## Search over the pressure for a desired minimum direct gap of BaF2 (fluorite)

Which pressure gives BaF2 (fluorite) a minimum direct gap of 7.52 eV, within 0.03 eV? To find out, we ran PBEsol+D3(BJ) calculations in VASP at several settings. Only the settings 0, 2.5, 5, 7.5 and 10 GPa were available for the runs.

The initial setting is 0 GPa, and it gives 7.05 eV. With the first run at the extreme setting and its value too low, there is no room to move outward. The search proceeds with 2.5 GPa and obtains 7.22 eV. A straight line through the last two runs reaches the target at about 6.9 GPa. The nearest available setting is 7.5 GPa, which gives 7.51 eV. Since this matches the target of 7.52 eV within the tolerance, no further runs are needed.